The task is to find the pressure at which NaCoO2 (R-3m) has a minimum direct gap of 0.943 eV, within 0.004 eV. The calculations use PBEsol in VASP. Results can be obtained at 0, 2.5, 5, 7.5 and 10 GPa only.

The search begins at 10 GPa, which gives 1.014 eV.

The first run used a setting at one end of the range. Its value was too high. Only settings on one side remain. The next run uses 5 GPa. It gives 0.967 eV.

The linear estimate from the last two runs is about 2.4 GPa. The next run uses the nearest available setting, 2.5 GPa, and gives 0.944 eV.

This is within the tolerance. The search ends.